Using UPET with PET-MAD-S 1.6, we go through 11 crystals that contain lead, one at a time, to find a mean nearest-neighbour distance of 2.884 Å within 0.050 Å.

Here are the candidates together with their known mean atomic mass.

```
candidate      structure  mean atomic mass (u)
ZnPb2Te3          I4/mmm                 143.8
Zn3Sn2PbAs6        P-4m2                  90.9
Pb4Te3S            Pm-3m                 155.5
PbHCl           P6_3/mmc                  81.2
Sn2Pb2TeSeS2          Pm                 115.3
Si5Pb3              C222                  95.3
MgPb2SeS2           P3m1                  97.0
Pb11Bi              Pmm2                 207.3
Cd4Pb4SeS7            Cm                  98.9
GePbB12           P4/mmm                  29.3
SrGePbO4      P2_12_12_1                  61.6
```

We let earlier results for crystals that contain lead guide the choice. In those, the ones with a higher mean atomic mass mostly have a larger mean nearest-neighbour distance.

The first candidate is Cd4Pb4SeS7, with a mean nearest-neighbour distance of 2.631 Å. Since the result is below the target, we pick a crystal with a higher mean atomic mass, namely ZnPb2Te3 (143.8 u). It gives 2.900 Å. That lies close enough to 2.884 Å, so this is the crystal the search was meant to find.